Dependence of the lattice parameter c of BaAlGeH (P3m1) on pressure

The pressure at which the lattice parameter c of BaAlGeH (P3m1) reaches 4.734 Å, within 0.040 Å, is sought by calculations with PBEsol in VASP. Only the settings 0, 2, 4 and 8 GPa are available for runs.

A value of 4.860 Å results from the initial run at 4 GPa.

The value obtained so far is too high. Since pressure usually shortens the lattice parameters, 8 GPa was run next, and 4.663 Å was obtained. Between the adjacent settings 4 GPa and 8 GPa the result passes 4.734 Å, but neither run is within the tolerance. The search therefore ends with no setting found. 4.663 Å, for 8 GPa, is the closest value, and a straight line between the two results reaches 4.734 Å at about 6.6 GPa.